# The strain normal to the plane of Ba2ZrTiO6 (P4mm) as we varied the biaxial strain in the (001) plane

We used UPET with PET-OMAD-S to work out which biaxial strain in the (001) plane gave Ba2ZrTiO6 (P4mm) a strain normal to the plane of -0.67 %, allowing 0.20 % either way. Only the settings -2, -1, +1 and +2 % are admissible for the calculations.

The first run, at -2 %, gave 1.76 %.

At this point the value was too high. We knew that a crystal that is stretched in a plane usually gets thinner across it, so we moved to +1 %, which gave -0.74 %.

That fell inside the tolerance, and we were done after two runs.